The question is at which biaxial strain in the (111) plane the maximum zone-centre phonon frequency without LO shift of SiO2 (Fd-3m) reaches 1267.5 cm⁻¹, to within 2.0 cm⁻¹. Calculations with DFTB+ at the non-SCC DFTB level are used to answer it. Calculations are, however, available only at -1, -0.5, 0, +0.5 and +1 %, so the answer must be drawn from these settings alone.

The calculation at 0 % returns 1276.7 cm⁻¹.

This is too high, and a single run does not show in which direction to proceed, so a second run is made at +1 %. It gives 1258.0 cm⁻¹.

Taking the last two results to lie on a straight line gives an estimate of about +0.49 %, and the run is made at the nearest available setting, +0.5 %. It gives 1266.9 cm⁻¹.

This agrees with the target of 1267.5 cm⁻¹ to within the tolerance, and the search ends after three runs.